This section searches 10 crystals that contain zinc for a minimum direct gap of 8.004 eV, with a tolerance of 0.200 eV. Each candidate is calculated in turn with HSE06@PBE using GPAW. Structural relaxation preceded these calculations and was performed with r2SCAN. The following table gives the known mean atomic mass of every candidate.

| candidate | structure | mean atomic mass (u) |
|---|---|---|
| CaZn3O4 | Cm | 38 |
| MgZn8CdSe10 | P3m1 | 72 |
| Zn2TeSe | R3m | 84 |
| KZnF3 | cubic perovskite | 32 |
| MgZn3O4 | Cm | 36 |
| ZnF2 | Pbcn | 34 |
| Cs4ZnHgCl8 | Pm | 77 |
| Zn2Cd2Se3S | Pm | 78 |
| MgHfZnSnO6 | R3 | 48 |
| Zn2PHS5 | P-1 | 36 |

Within crystals that contain zinc, earlier results link a higher mean atomic mass to a smaller value of minimum direct gap in most cases. The candidates are chosen accordingly.

For Zn2PHS5, the first candidate, the calculation gives 3.375 eV. Too low a value calls for a lower mean atomic mass, so KZnF3 (32 u) follows. It gives 7.906 eV. This crystal fulfils the condition, which concludes the search.